Among 11 crystals that contain silicon, a crystal is sought with a mean nearest-neighbour distance of 3.0533 Å, within a tolerance of 0.0400 Å. The mean nearest-neighbour distance of each candidate is calculated in turn with PBE+D3(BJ), using CP2K.

The mean atomic mass of each candidate, already known, is listed in the following table.

```
candidate	structure	mean atomic mass (u)
SnSiO4	I4_1md	35.1
SiC	P3m1	20.0
MgSiO3	R3c	20.1
SiGe4Pb3	P3m1	117.5
Ca2Hg3Si	R-3m	118.3
Si3N4	I-43d	20.0
Si7GeSn4	Cm	62.0
Si2N2O	Cmc2_1	20.0
Si2Ge5C5	Pm	39.9
SiGe5SnC5	Pm	47.5
SiO2	C2	20.0
```

In earlier results for crystals that contain silicon, the mean atomic mass and the mean nearest-neighbour distance mostly rise together, those with a higher mean atomic mass having a larger mean nearest-neighbour distance. This serves as a guide to the choice.

The first candidate is SiO2, for which the mean nearest-neighbour distance comes out as 1.6232 Å.

Being too low, this value points to a crystal with a higher mean atomic mass. Ca2Hg3Si, with 118.3 u, is calculated next and gives 3.0495 Å.

This crystal thus satisfies the criterion, and the search ends here.